We searched 14 crystals that contain lutetium for a density of 9.859 g/cm³ within 0.300 g/cm³, calculating one candidate at a time with PBE in CP2K.

Listed below is the mean atomic mass of each candidate, already known:

| candidate | structure | mean atomic mass (u) |
|---|---|---|
| Lu2Hf2O7 | Fd-3m | 74.45 |
| LuPt3 | Cu3Au type | 190.05 |
| LuHf | WC type | 176.73 |
| LaLuCu2O4 | C2/m | 63.12 |
| La2LuAl3O9 | Cmmm | 45.18 |
| RbLuO2 | R-3m | 73.11 |
| Lu2VAsO8 | I-4m2 | 50.32 |
| KLuS2 | R-3m | 69.55 |
| LaLuYScO6 | R3 | 54.37 |
| LuAlBi2O6 | R3 | 71.59 |
| LuAsO4 | I4_1/amd | 52.31 |
| LuMg6Hf | P-6m2 | 62.41 |
| Lu2YAlO6 | P4/mmm | 56.18 |
| Lu2InN3 | P-3m1 | 84.46 |

Following earlier results for crystals that contain lutetium, in which a higher mean atomic mass mostly came with a higher density, the choice is made accordingly. We start with LuHf, which gives 11.693 g/cm³. Too high. Next is Lu2InN3, with the lower mean atomic mass of 84.46 u, giving 10.430 g/cm³. Since the value is too high, we pick Lu2Hf2O7 with its lower mean atomic mass (74.45 u) and obtain 9.698 g/cm³. The result is within tolerance, so this is the crystal sought, and the search ends after three runs.